Task: find the pressure at which HfTiO4 (Pmn2_1) has a mean nearest-neighbour distance of 1.981 Å (tolerance 0.001 Å). Method: PET-MAD-S 1.6, in UPET. Restriction: the setting is limited to 0, 2, 4 and 6 GPa.

First run, at 0 GPa: 1.991 Å.

The value is too high. Given that pressure usually brings the atoms closer together, the appropriate next setting is 4 GPa. The run with 4 GPa gives 1.981 Å. This is within the tolerance, and the search ends.